Tuning the lattice thermal conductivity at 300 K of MgZnSe2 (P3m1) by biaxial strain in the (0001) plane

Question: at which biaxial strain in the (0001) plane does the lattice thermal conductivity at 300 K of MgZnSe2 (P3m1) reach 16.22 W/(m K), within 0.10 W/(m K)? Answered by calculations with PET-MAD-S 1.6+D3(BJ) in UPET. Only the settings -1, 0, +1 and +2 % are available for calculation.

Run 1 (0 %): 15.62 W/(m K). Below the target, with no direction known from a single run. Run 2, at +1 %: 14.68 W/(m K). By a straight line through the last two points, the target lies at about −0.6 %. Next run at −1 %, the nearest possible setting, gives 16.16 W/(m K). This is close enough to the target, and the search ends here after three runs.